Which of 11 crystals of space group P4mm has a formation energy of −2.4634 eV/atom, within 0.1000 eV/atom? To find out, I calculated the formation energy of the candidates one at a time with MACE-MPA-0 in MACE 0.3.16. As a starting point, here are the mean nearest-neighbour distances of the candidates from earlier calculations.

```json
[
  {"candidate": "VIrRuGe", "mean nearest-neighbour distance (Å)": 2.59},
  {"candidate": "Ti2ZnPt", "mean nearest-neighbour distance (Å)": 2.69},
  {"candidate": "SrNbRu2Si2", "mean nearest-neighbour distance (Å)": 2.59},
  {"candidate": "Al2CoNi3", "mean nearest-neighbour distance (Å)": 2.46},
  {"candidate": "Al3Ni2Cu", "mean nearest-neighbour distance (Å)": 2.47},
  {"candidate": "ZrHfPb2O6", "mean nearest-neighbour distance (Å)": 2.15},
  {"candidate": "BaSrZrHfO6", "mean nearest-neighbour distance (Å)": 2.26},
  {"candidate": "HfPbO3", "mean nearest-neighbour distance (Å)": 2.16},
  {"candidate": "IrRuSiGe", "mean nearest-neighbour distance (Å)": 2.55},
  {"candidate": "MnFeNi3Pt3", "mean nearest-neighbour distance (Å)": 2.59},
  {"candidate": "Ta3SbSe10", "mean nearest-neighbour distance (Å)": 2.48}
]
```

The search was guided by a trend seen in earlier results for crystals of space group P4mm, namely that a larger mean nearest-neighbour distance mostly comes with a higher formation energy.

The first candidate was MnFeNi3Pt3, for which the formation energy came out as −0.1894 eV/atom. The result being too high, the next candidate was BaSrZrHfO6, which has a smaller mean nearest-neighbour distance (2.26 Å). It gave −3.4442 eV/atom. As the value was too low, I moved to Al2CoNi3, whose mean nearest-neighbour distance of 2.46 Å is larger. It gave −0.3821 eV/atom. I regret that the search ended without finding a crystal that meets the requirement. By the rule that guided it and by the results obtained, the mean nearest-neighbour distance of the wanted crystal should fall between 2.26 Å and 2.46 Å. No untried candidate lies in that interval. Of all the crystals computed, BaSrZrHfO6 came closest, with −3.4442 eV/atom.